### Strain along [0001] under uniaxial stress as a control on the band gap of CdTe (wurtzite)

The task is to find the strain along [0001] under uniaxial stress at which the band gap of CdTe (wurtzite) reaches 0.968 eV, within 0.004 eV, using SCAN calculations in VASP 6.6.1. The available settings were limited to -1, -0.5, 0, +0.5 and +1 %.

The search begins at -0.5 %, with a result of 1.029 eV. A second run at +0.5 % is needed, because the value is too high and one point alone does not show the direction. It gives 0.989 eV. Drawing a straight line through the last two results puts the target at about +1.03 %. Of the available settings, +1 % is nearest, and it gives 0.968 eV. With this value inside the tolerance, the search stops after three runs.